Among 8 lutetium-doped crystals, we want one whose change in volume per atom is -1.646 %, within 0.100 %. The change in volume per atom is calculated for each candidate in turn, with r2SCAN+D3(BJ) in the unnamed code. The distance to the site's neighbours for each candidate is already known from earlier calculations:

\begin{tabular}{lrrr}
\hline
candidate & crystal structure & defect & mean distance to neighbours (Å) \\
\hline
InSe & R3m & Lu-doped, cell of 28 atoms & 2.75 \\
WSe2 & P6\_3/mmc & Lu-doped, cell of 24 atoms & 2.67 \\
SnO & P4/nmm & Lu-doped, cell of 32 atoms & 2.16 \\
HfNb3O6 & R-3 & Lu-doped, cell of 40 atoms & 2.18 \\
La2O3 & Ia-3 & Lu-doped, cell of 40 atoms & 2.28 \\
CdS & wurtzite & Lu-doped, cell of 36 atoms & 2.55 \\
Hf2SeS3 & P3m1 & Lu-doped, cell of 24 atoms & 2.63 \\
ZrSO & P4/nmm & Lu-doped, cell of 24 atoms & 2.25 \\
\hline
\end{tabular}

The choice is guided by earlier results for lutetium-doped crystals, where a larger distance to the site's neighbours usually came with a larger change in volume per atom.

Starting with Lu-doped InSe, we get a change in volume per atom of 1.229 %. The result is above target, so a smaller distance to the site's neighbours is called for. Lu-doped La2O3 has 2.28 Å and comes out at -1.679 %. That matches the target of -1.646 %, and the search ends with this crystal.